Matching a wanted band gap within crystals that contain hafnium

Which of 11 crystals that contain hafnium has a band gap of 1.415 eV, within 0.100 eV? We answer this one candidate at a time. Each calculation uses PBE in SIESTA. The crystal structures were relaxed beforehand with PBEsol. The table below lists the known mean atomic mass of each candidate.

```
candidate,mean atomic mass (u)
HfSnO4 (Cmmm),60.2
HfTiSi2 (Pmc2_1),70.6
HfTiSi2Ge2 (C2),71.3
Y2ZrHfO7 (Cm),50.9
ZrHfSiGeO8 (Imm2),41.5
ZrHf5N6 (C2/m),89.0
HfWO5 (I4mm),63.2
ZrHf2SiO8 (R3m),50.4
SrSc2HfO6 (R32),45.2
Hf2TiO6 (P-3m1),55.6
ZrHf2TiO8 (Amm2),52.0
```

Earlier results for crystals that contain hafnium show a pattern. Those with a higher mean atomic mass mostly have a smaller band gap. This guides the choice.

The first calculation is for HfTiSi2. It yields 0.000 eV.

The result lies below the target. So we move to a lower mean atomic mass. Hf2TiO6, with 55.6 u, gives 1.926 eV.

The linear estimate from the last two results is a mean atomic mass of about 59.6 u. The closest remaining candidate is HfSnO4, with 60.2 u. Its result is 2.179 eV.

This result of HfSnO4 runs against the guide. So the mean atomic mass is not the only thing that counts. We go on with the search. To bring the value down, a candidate with a higher mean atomic mass was needed. The choice was HfWO5, at 63.2 u, and its result was 1.438 eV.

This crystal meets the target of 1.415 eV. The search stops here.